Out of 13 crystals of space group C2, one with a band gap of 1.19 eV is sought, within 0.10 eV. Each candidate is calculated in turn with PBE in GPAW. The mean nearest-neighbour distance of each candidate is known from earlier calculations:

```
candidate	mean nearest-neighbour distance (Å)
Ge6Te3Se2S	2.668
HfTiSi3Ge	2.624
TeSe5	2.454
Cd6Te3Se2S	2.748
Si2SnO6	1.676
Pb6Te3Se2S	3.025
ZrSiO4	1.716
Si2TeS3	2.225
Ta3NbAs3P	2.586
YSc2Al2InN6	2.141
Sn6Te3Se2S	2.909
K4Na4Si3GeAs8	2.749
Al5Sb2AsP2	2.464
```

Earlier results for crystals of space group C2 show that those with a larger mean nearest-neighbour distance mostly have a smaller band gap. This guides the choice of the next candidate.

First comes HfTiSi3Ge, with a band gap of 0.00 eV.

That is too low, so the next candidate has a smaller mean nearest-neighbour distance: Si2TeS3, with 2.225 Å. It gives 2.15 eV.

By a linear estimate from the last two results, the target lies near a mean nearest-neighbour distance of 2.403 Å. The closest candidate left is TeSe5 (2.454 Å). It gives 0.68 eV.

The search ends without a match. Based on the results so far and the rule that guided the search, the wanted crystal should have a mean nearest-neighbour distance between 2.225 Å and 2.454 Å. None of the untried candidates falls in that range. The closest result was that of TeSe5, at 0.68 eV.